## Which of the crystals of three elements has the wanted band gap

Among 11 crystals of three elements, we look for a band gap of 3.4 eV within 0.3 eV. Candidates are run one after another, with HSE06 in VASP 6.6.1. All crystal structures had been relaxed with r2SCAN before these calculations. The mean atomic mass of each candidate is already known:

| candidate | mean atomic mass (u) |
|---|---|
| Cs2TiCl6 (Fm-3m) | 58.5 |
| GaHgSe2 (I4/mcm) | 107.1 |
| Li3PO4 (Pnma) | 14.5 |
| Cs3CdBr5 (I4/mcm) | 101.2 |
| CsPbI3 (Pnma) | 144.2 |
| MgHfSe3 (R-3) | 87.9 |
| ScBO3 (R-3c) | 20.8 |
| CsIrS2 (R-3m) | 97.3 |
| Hg5TeSe4 (I-4m2) | 144.6 |
| In4SbAs3 (Amm2) | 100.7 |
| BaWSe4 (I4_1/a) | 106.2 |

In crystals of three elements, a smaller band gap mostly goes with a higher mean atomic mass, according to earlier results. This guides the search.

First candidate: BaWSe4, with 1.6 eV. This is too low, so we pick a crystal with a lower mean atomic mass: MgHfSe3, at 87.9 u. It gives 2.0 eV. A straight line through the last two results puts the target at a mean atomic mass of about 23.9 u. Of the remaining crystals, ScBO3 comes nearest (20.8 u). It gives 6.3 eV. The linear estimate is a mean atomic mass of about 66.1 u. The closest remaining candidate is Cs2TiCl6, at 58.5 u, which gives 3.6 eV. That is the crystal we were after. The search ends.